# A search over crystals of space group R3m that contain nitrogen for a target formation energy

The goal is a formation energy of -1.59 eV/atom, within 0.06 eV/atom. The candidates are 11 crystals of space group R3m that contain nitrogen. We compute them one by one using PBEsol in VASP.

Here is the volume per atom of each candidate. We know these from earlier calculations.

| candidate | volume per atom (Å³) |
|---|---|
| Hf2SiN4 | 11.38 |
| GaIn6As6N | 25.85 |
| HfNbCN | 11.25 |
| CdSiN2 | 12.13 |
| TiNbCN | 10.21 |
| GaIn4As3N2 | 21.83 |
| Y4GaN5 | 16.59 |
| ZrTi3MoN5 | 9.89 |
| Zr2Nb3C2N3 | 11.25 |
| ZrNbCN | 11.47 |
| YSc3Ga3N7 | 10.87 |

We can lean on earlier results for crystals of space group R3m that contain nitrogen. In those, the formation energy is mostly higher where the volume per atom is larger. So we pick candidates with that in mind.

Take Hf2SiN4 first. It gives -1.44 eV/atom. The result is too high, so the next volume per atom should be smaller. TiNbCN has 10.21 Å³. It gives -1.23 eV/atom. The rule of thumb fails for TiNbCN. Its result is further from the target. The volume per atom is only part of the picture. Being too high, this points towards a smaller volume per atom. The candidate ZrTi3MoN5, with a volume per atom of 9.89 Å³, gives -1.61 eV/atom. That is close enough to the target. This crystal is the one, and it took three runs to find.